Matching a set formation energy within a group of crystals of four elements

Calculations with PBE in the unnamed code search 10 crystals of four elements for a formation energy of -2.705 eV/atom, within 0.100 eV/atom. One candidate is calculated at a time.

Earlier calculations provide the volume per atom of all candidates. They are collected in the table below.

| candidate | structure | volume per atom (Å³) |
|---|---|---|
| La2Mn2N3Cl3 | P-6m2 | 20.125 |
| PtSi2SnC2 | Imm2 | 14.373 |
| Y2ScAlO6 | P-6m2 | 12.891 |
| Ca4SnPbO8 | P2/m | 13.843 |
| ZnAl2PbO6 | P-6m2 | 11.925 |
| Rb4Cd2CS2 | P4/mmm | 31.453 |
| AlGa5Sb2As4 | P1 | 25.649 |
| ZrTiCr2Fe2 | Amm2 | 13.780 |
| Al4AsPTe3 | P-6m2 | 26.735 |
| Li2CdSiTe4 | I-4 | 31.675 |

In crystals of four elements, the volume per atom and the formation energy mostly rise together, as earlier results show. Those with a larger volume per atom thus tend to have a higher formation energy. This guided the search.

The first candidate is Rb4Cd2CS2. Its formation energy is 0.067 eV/atom. This exceeds the target. Y2ScAlO6 is chosen next, since its volume per atom of 12.891 Å³ is smaller. The result is -3.375 eV/atom. From the last two results, a linear estimate gives a volume per atom of about 16.504 Å³. The next candidate is PtSi2SnC2, with 14.373 Å³. It gives -0.041 eV/atom. The last two results define a straight line. It reaches the target near a volume per atom of 13.189 Å³. ZrTiCr2Fe2, with 13.780 Å³, is closest. It yields -0.166 eV/atom. Of the values computed in four runs, the one for Y2ScAlO6 (-3.375 eV/atom) came closest. By those results and the search rule, the wanted crystal should have a volume per atom between 12.891 Å³ and 13.780 Å³. No untried candidate falls there, so the search ends without a result.